# Locating the biaxial strain in its plane at which MoTe2 (single layer) reaches a set work function

For MoTe2 (single layer), we look for the biaxial strain in its plane at which the work function equals 4.942 eV to within 0.010 eV. Each run uses r2SCAN in GPAW. The setting can take the values 0, +0.8, +1.6 and +3.2 %, and runs at intermediate settings are not possible.

The first run, at 0 %, gives 4.700 eV. Run one was made at the edge of the available settings. Its value was too low, which leaves settings on one side only. Setting +0.8 % comes next and gives 4.762 eV. A straight line through the last two runs reaches the target at about +3.12 %. The nearest available setting is +3.2 %, which gives 4.939 eV. With this, the target is met and the search is complete.